**WC (WC type): setting the volume per atom by biaxial strain in the (0001) plane**

The aim is to find the biaxial strain in the (0001) plane at which the volume per atom of WC (WC type) reaches 10.15 Å³, to within 0.03 Å³. Calculations with PBE in GPAW 26.7.0 are used for this. No settings other than -3, -2, -1 and 0 % are available for calculation.

First run: 10.51 Å³ at 0 %. Current value: too high. As stretching a crystal usually gives it more volume, the search turns to -1 %, which returns 10.34 Å³. The straight line through the two most recent runs meets the target at about -2.1 %. At -2 %, the nearest setting, the result is 10.17 Å³. This is within the tolerance, so the search ends.

The table below gives every run, in chronological order.

| strain (%) | volume per atom (Å³) |
|---|---|
| 0 | 10.51 |
| -1 | 10.34 |
| -2 | 10.17 |